This memo describes a search among 12 crystals of three elements for one with a minimum direct gap of 2.828 eV, within 0.200 eV. Candidates are calculated one by one with evGW@r2SCAN in VASP 6.6.1. Prior to these calculations, all structures were relaxed with PBEsol.

Known values of the mean atomic mass for the candidates are as follows.

| candidate | structure | mean atomic mass (u) |
|---|---|---|
| ZnCd3Te4 | P-43m | 114 |
| CrSbO3 | R3c | 44 |
| KTlO | C2/m | 86 |
| VCu3S4 | P-43m | 46 |
| RbMnSb | P4/nmm | 87 |
| ZnGeAs2 | I-42d | 72 |
| CsMnSb | P4/nmm | 103 |
| ScCrO3 | R3c | 29 |
| CrBiO3 | R3c | 62 |
| Li3PO4 | Pmn2_1 | 14 |
| KMnSb | P4/nmm | 72 |
| MgGeAs2 | I-42d | 62 |

For crystals of three elements, earlier results indicate that the minimum direct gap is mostly smaller where the mean atomic mass is higher. This trend is used to select the next candidate.

A first calculation, for RbMnSb, gives 1.482 eV. To raise the result, the next crystal has a lower mean atomic mass: ZnGeAs2, at 72 u. Its calculation gives 1.222 eV. The value for ZnGeAs2 departs from the target in the direction opposite to that expected. Factors other than the mean atomic mass are therefore involved. The search is continued. Since the result falls short of the target, the next candidate should have a lower mean atomic mass. This is VCu3S4 (46 u), which gives 2.813 eV. This crystal meets the target of 2.828 eV within the tolerance and is the one sought.